At what biaxial strain in the (10-10) plane does the mean nearest-neighbour distance of AlGa3SbP3 (P3m1) equal 2.354 Å to within 0.004 Å? This is determined by PBEsol calculations in VASP. Only the settings -3, -1.5, 0, +1.5 and +3 % can be computed.

The first run, at 0 %, gives 2.396 Å.

The setting −3 % is chosen next, since the value so far is too high and stretching a crystal usually moves its atoms apart. The calculation at −3 % gives 2.355 Å. The tolerance is met, and no further runs are needed. The search took two runs.